At which biaxial strain in the (001) plane does the density of CdS (rock salt) come to 5.89 g/cm³, within 0.02 g/cm³? We answered this with PBEsol calculations in GPAW. Only 0, +1.5, +3 and +4.5 % are available as settings for the runs.

The first run, at 0 %, gives 6.12 g/cm³. The current result is too high. Because stretching a crystal usually lowers its density, the search moved to +1.5 %, which gave 6.01 g/cm³. A straight line through the last two runs reaches the target at about +3.1 %. The nearest available setting is +3 %, which gives 5.90 g/cm³. This lies within the tolerance, which ends the search after three runs.